Among 12 crystals of space group P31m, we look for one with a band gap of 1.335 eV within 0.050 eV, calculating the band gap with PBEsol in the unnamed plane-wave code for one candidate at a time. The following table shows the formation energy of each candidate, taken from earlier calculations.

\begin{tabular}{lr}
\hline
candidate & formation energy (eV/atom) \\
\hline
Al3In3SbAs3P2 & -0.272 \\
Si3GePb2C6 & 0.574 \\
AlGa3In2Sb6 & -0.084 \\
In6Sb2AsP3 & -0.115 \\
Al2GaAg3S6 & -0.634 \\
MgZn5Te3S3 & -0.587 \\
Mg2ZnCd3Te6 & -0.524 \\
B6P5N & -0.415 \\
Zn6As3BrCl2 & -0.355 \\
GaIn5As6 & -0.202 \\
ZrTi2Zn3N6 & -0.947 \\
Zn6Te3Se2S & -0.515 \\
\hline
\end{tabular}

Earlier results for crystals of space group P31m show that those with a higher formation energy mostly have a smaller band gap. This guides the choice of candidates.

1. The first candidate is GaIn5As6, and its band gap comes out as 0.000 eV.
2. The result is too low. A lower formation energy points to ZrTi2Zn3N6, with -0.947 eV/atom, and the calculation gives 1.377 eV.

With this value within the tolerance, the search has found its crystal after two runs.